This memo tracks a search over 13 crystals of four elements. Target mean nearest-neighbour distance: 2.1818 Å, within 0.0300 Å. Runs use r2SCAN in VASP 6.6.1, one crystal at a time.

The search starts from the known mean atomic mass of each crystal, listed here.

| candidate | structure | mean atomic mass (u) |
|---|---|---|
| YAlIn2N4 | I-4m2 | 50 |
| HfTi2VSi4 | Pmmm | 55 |
| Ba2InSbO6 | Fm-3m | 61 |
| Al5Ga3Sb7As | P1 | 79 |
| Hg4TeSe2S | Cm | 140 |
| RbAlSiO4 | P6_3 | 29 |
| ScAl2InN4 | P2/m | 34 |
| Pb4TeSeS2 | Pmmm | 137 |
| Ag2HgSnS4 | Ama2 | 83 |
| ScAlSi2O7 | C2 | 22 |
| Hf2TiNbSi8 | Pmm2 | 60 |
| In2CuAsTe2 | I-4m2 | 104 |
| GeSnPb3C3 | Pmm2 | 106 |

The choice follows a trend seen in earlier results. For crystals of four elements, those with a higher mean atomic mass mostly have a larger mean nearest-neighbour distance. We start with In2CuAsTe2. Result: 2.6193 Å. Above target. Next candidate: HfTi2VSi4, whose mean atomic mass is lower at 55 u. Result: 2.5700 Å. Too high. Next is a crystal with a lower mean atomic mass: ScAlSi2O7, at 22 u. It gives 1.6898 Å. A straight line through the last two results puts the target at a mean atomic mass of about 40 u. Of those left, ScAl2InN4 comes nearest (34 u). It gives 2.1121 Å. Too low, so we look for a higher mean atomic mass. YAlIn2N4 has 50 u. It gives 2.1645 Å. At 2.1645 Å, YAlIn2N4 is close enough to 2.1818 Å. The search ends after five runs.